# How I found the thickness of a film with (001) faces for a chosen ionisation energy in PbF2 (Pnma)

I wanted to find the thickness of a film with (001) faces at which PbF2 (Pnma) has an ionisation energy of 7.304 eV, give or take 0.020 eV, and used HSE06@PBE in GPAW 26.7.0 to get there. For the structures I used r2SCAN relaxations done in advance, with a different method from the one used here. Runs are only possible at 3.8, 7.6, 11.5 and 15.3 Å, so I'll stick to those.

First I tried 3.8 Å. That gives 7.643 eV. With the first run placed at one end of the range of settings and its result too high, all remaining candidates lie on a single side. Among them, 11.5 Å comes next, and it gives 7.345 eV. That moves toward the target but falls short, so I pushed on to 15.3 Å. The result is 7.301 eV. That meets the target within the tolerance, after three runs.